Question: which of the 12 crystals with the rock-salt structure that contain nitrogen reaches a volume per atom of 8.4 Å³, within 0.2 Å³? It is answered by calculating one candidate at a time with PBE in Quantum ESPRESSO. Already available for every candidate is its mean atomic mass:

| candidate | mean atomic mass (u) |
|---|---|
| BN | 12.4 |
| ScN | 29.5 |
| AlN | 20.5 |
| TcN | 55.5 |
| MoN | 55.0 |
| LuN | 94.5 |
| TiN | 30.9 |
| LaN | 76.5 |
| ZrN | 52.6 |
| VN | 32.5 |
| TaN | 97.5 |
| CrN | 33.0 |

To choose the next candidate, use the trend seen earlier for crystals with the rock-salt structure that contain nitrogen: those with a higher mean atomic mass mostly have a larger volume per atom.

1. For LaN, the first candidate, the calculation gives 18.7 Å³.
2. Too high. Next is BN, chosen for its lower mean atomic mass of 12.4 u, and it gives 5.4 Å³.
3. The straight line through the last two points meets the target at a mean atomic mass near 26.9 u. The candidate closest to this is ScN (29.5 u): 11.5 Å³.
4. Next comes AlN, whose mean atomic mass of 20.5 u is nearest to 20.8 u, where a straight line through the last two results reaches the target. It gives 8.5 Å³.

That matches the target of 8.4 Å³, and the search stops after four runs.